# InN (wurtzite): adjusting biaxial strain in the (0001) plane to reach a set mean nearest-neighbour distance

Runs with PBEsol in VASP search for the biaxial strain in the (0001) plane that brings the mean nearest-neighbour distance of InN (wurtzite) to 2.168 Å, within 0.001 Å. At 0, +1, +2 and +3 % a run is possible, and at no other setting.

The first run, at +2 %, gives 2.176 Å. Because stretching a crystal usually moves its atoms apart, a value that is too high calls for a move toward 0 %. There the result is 2.157 Å. Drawing a straight line through the last two results puts the target at about +1.2 %. The run at +1 %, the nearest setting, gives 2.168 Å. This lies within the tolerance. Done in three runs.